Which of the crystals of space group Cm that contain carbon has the wanted bulk modulus?

This search goes through 15 crystals of space group Cm that contain carbon, calculating one bulk modulus at a time with SevenNet-0 in SevenNet, until one comes within 10.0 GPa of 84.4 GPa. For each candidate we already have the volume per atom from previous calculations:

```
candidate	volume per atom (Å³)
Si3GeC	16.34
TaW2CN2	10.67
WSiC2	11.48
Si6GeC3	14.17
CuAg2SeC3S2N3	22.15
TiSiC2	11.70
Sc3MnBC3	11.70
Si10GeSn4C	22.14
ZrTa5Si3C3	14.38
NbSiC2	11.63
W3Mo2C5	10.53
Sc3NiBC3	11.60
Si5Ge3SnC3	15.76
Si5Ge3PbC3	16.20
Ti6TaVC4	13.14
```

Among crystals of space group Cm that contain carbon, earlier results suggest that the bulk modulus is mostly lower when the volume per atom is larger. The search makes use of this trend.

A first calculation for Sc3NiBC3 gives 147.6 GPa.

Too high. The next choice is Si6GeC3, with a larger volume per atom of 14.17 Å³, and it yields 108.5 GPa.

From a linear estimate, a volume per atom of about 15.75 Å³ should hit the target. Of the remaining crystals, Si5Ge3SnC3 is closest at 15.76 Å³, and its result is 98.6 GPa.

Since the result is above the target, we look for a larger volume per atom. Si3GeC, at 16.34 Å³, gives 87.5 GPa.

Si3GeC gives 87.5 GPa, close enough to 84.4 GPa, and the search is complete.